Which of 15 crystals of space group Cmmm has a transverse speed of sound of 5.03 km/s, within 0.06 km/s? We calculate the transverse speed of sound of one candidate at a time with rigid-ion Morse in LAMMPS 22 Jul 2025. Each candidate's volume per atom comes from earlier calculations and appears in the table below.

\begin{tabular}{lr}
\hline
candidate & volume per atom (Å³) \\
\hline
SiGeSn2O8 & 10.4 \\
Ba2CaTi3O9 & 12.4 \\
Sr3Zr2SnO9 & 14.1 \\
Zr3GeO8 & 11.9 \\
TiSiO4 & 9.4 \\
ZrTi3O8 & 11.0 \\
Ba3Zr2SnO9 & 14.5 \\
Ba2SrZr2SnO9 & 14.4 \\
TiSiGe2O8 & 9.4 \\
SrCaZr2O6 & 13.7 \\
Ba2SrSn3O9 & 13.8 \\
Mg3ZnO4 & 9.4 \\
Ba4SrZr5O15 & 14.7 \\
Sr3ZrTi2O9 & 12.9 \\
TiGeO4 & 9.9 \\
\hline
\end{tabular}

For crystals of space group Cmmm, earlier results link the two properties in opposite directions: where the volume per atom is larger, the transverse speed of sound is mostly lower. That pattern steers the search.

For Sr3Zr2SnO9, the first candidate, the calculation returns 4.18 km/s.

Since the value lies below the target, we choose ZrTi3O8 for its smaller volume per atom, 11.0 Å³. Its result is 5.34 km/s.

The last two results, joined by a straight line, suggest a volume per atom of about 11.8 Å³. Among those left, Zr3GeO8 (11.9 Å³) fits best. Its result is 4.79 km/s.

The search rule and the data collected over three runs agree on where to look: a volume per atom between 11.0 Å³ and 11.9 Å³. The list of untried candidates, however, holds nothing in that interval, and the search ends there. Of all the crystals tested, Zr3GeO8 comes closest, with 4.79 km/s.